We want the share of S replaced by Se that brings the lattice parameter c of AlInS3 (R32) to 17.07 Å, with a tolerance of 0.05 Å. To find it, we run calculations with PBEsol in GPAW 26.7.0 at several settings. Only the settings 0, 16.7, 50, 83.3 and 100 % are open to us, so we work with these.

The first run, at 50 %, gives 17.36 Å. We are above the target and need a second point to find the direction. At 0 %, the result is 16.89 Å. A straight line through the last two runs reaches the target at about 19 %. The nearest available setting is 16.7 %, and it gives 17.05 Å. The result falls within the tolerance, so the search is finished after three runs.